**Matching a chosen effective hole mass among crystals of four elements: a worked exercise**

Our target is an effective hole mass of 0.14 mₑ, with a tolerance of 0.02 mₑ. The candidates are 12 crystals of four elements. We compute their effective hole masses one by one with r2SCAN in GPAW 26.7.0.

Earlier calculations give the minimum direct gap of each candidate. The table below lists these values.

| candidate | structure | minimum direct gap (eV) |
|---|---|---|
| Zn3Pb3Te5S | P3m1 | 1.5 |
| Sc5AlInN7 | Cm | 1.5 |
| Hf2SnPb3O9 | Amm2 | 3.3 |
| Cd6TeSe3S2 | Pm | 0.8 |
| Zn3PbSe2S2 | Cmm2 | 2.0 |
| Al2GaBAs4 | Pmm2 | 1.1 |
| Al2AgAsSe2 | I-4m2 | 1.4 |
| MgZnSi2As4 | I-4 | 1.5 |
| Mg2AlCuTe4 | I-42m | 1.9 |
| LuTa2AlO8 | P2 | 4.4 |
| Y2AlIn3N6 | Cm | 1.0 |
| AlGa3In2As6 | Cm | 0.7 |

Earlier results for crystals of four elements show a trend. Those with a larger minimum direct gap mostly have a larger effective hole mass. We use this to guide the choice. We start with MgZnSi2As4. The calculation gives 0.23 mₑ. Too high. Next comes Al2AgAsSe2, with a smaller minimum direct gap of 1.4 eV. It yields 0.40 mₑ. This is unexpected. The result for Al2AgAsSe2 is further from the target, although its minimum direct gap pointed the other way. Other factors besides the minimum direct gap must matter. We carry on. We are above the target. We therefore move to a smaller minimum direct gap. The candidate AlGa3In2As6 has 0.7 eV and gives 0.14 mₑ. The tolerance is met. We have found the crystal after three runs.